## Finding the biaxial strain in the (100) plane at which In2TeS (Fmmm) reaches a target volume per atom

Question: what biaxial strain in the (100) plane gives In2TeS (Fmmm) a volume per atom of 31.9 Å³, within 0.1 Å³? The runs below use PBE as implemented in VASP 6.6.1. Runs are available at -2, -1, 0, +1 and +2 % and at no other settings.

Starting at -2 %, I get 29.9 Å³. The value so far is too low. Since stretching a crystal usually gives it more volume, I moved to -1 %, which gives 30.4 Å³. Fitting a straight line to the last two runs, I expect the target near +2.0 %. The run at +2 %, the nearest option, gives 31.9 Å³. This meets the target within the tolerance, which ends the search after three runs.